# Finding the biaxial strain in the (100) plane that gives Ba2TiPbO6 (Amm2) a chosen volume per atom

The aim is to find the biaxial strain in the (100) plane that brings the volume per atom of Ba2TiPbO6 (Amm2) to 14.38 Å³, to within 0.03 Å³. Calculations use PBEsol in VASP 6.6.1. Any run has to use one of 0, +1.2, +2.4 and +3.6 %.

First, at +1.2 %: 14.62 Å³. It is known that stretching a crystal usually gives it more volume. As the current value is too high, the search moves to 0 % and obtains 14.40 Å³. This lies within the tolerance of the target, so the search ends after two runs.